# Screening of lithium vacancies for a target defect formation energy

The task is to find which of 10 lithium vacancies has a defect formation energy of 3.07 eV, within 0.20 eV. The defect formation energy is calculated for one candidate at a time with SevenNet-0 in SevenNet. Values of outward shift of the neighbours for each candidate, from earlier calculations, are listed below.

| candidate | crystal structure | defect | mean outward shift of neighbours (Å) |
|---|---|---|---|
| Li2SiO3 | Cmc2_1 | Li vacancy, cell of 47 atoms | 0.17 |
| LiAlO2 | R-3m | Li vacancy, −0.75% biaxial strain in the (0001) plane, cell of 27 atoms | 0.05 |
| RbLiSe | P4/nmm | Li vacancy, cell of 23 atoms | 0.13 |
| Li2S | antifluorite | Li vacancy, cell of 47 atoms | 0.13 |
| BaLiH3 | cubic perovskite | Li vacancy, cell of 39 atoms | 0.15 |
| Li5CuCl6 | P3m1 | Li vacancy (site 3 of 5), cell of 35 atoms | 0.16 |
| Li2IrReO6 | R-3 | Li vacancy, cell of 39 atoms | 0.10 |
| Li2AlAuAs2 | R3m | Li vacancy (4-fold site), cell of 23 atoms | −0.18 |
| Li7Mg | P-6m2 | Li vacancy (site 3 of 3), cell of 47 atoms | 0.00 |
| Li5Bi | R32 | Li vacancy (next to 3 Bi and 9 Li), cell of 23 atoms | −0.05 |

Among lithium vacancies, a larger outward shift of the neighbours has mostly been found together with a higher defect formation energy in earlier results. This trend is used to select candidates. The Li vacancy in Li2IrReO6 is calculated first and gives 2.71 eV. Too low. Moving to a larger outward shift of the neighbours, the next run is the Li vacancy in RbLiSe (outward shift of the neighbours 0.13 Å), with a result of 2.21 eV. The result for the Li vacancy in RbLiSe does not follow the trend in outward shift of the neighbours. The search is continued with this in mind. Since the value is below the target, the Li vacancy in Li2SiO3 is chosen next for its larger outward shift of the neighbours of 0.17 Å. It yields 4.68 eV. From a straight line through the two most recent results, the target lies at an outward shift of the neighbours of about 0.14 Å. The next run is therefore the Li vacancy in BaLiH3 (outward shift of the neighbours 0.15 Å), giving 1.70 eV. The result falls short of the target. The next candidate has a larger outward shift of the neighbours: the Li vacancy in Li5CuCl6 (0.16 Å), which gives 2.93 eV. The result matches the target, which identifies this crystal as the one sought and ends the search.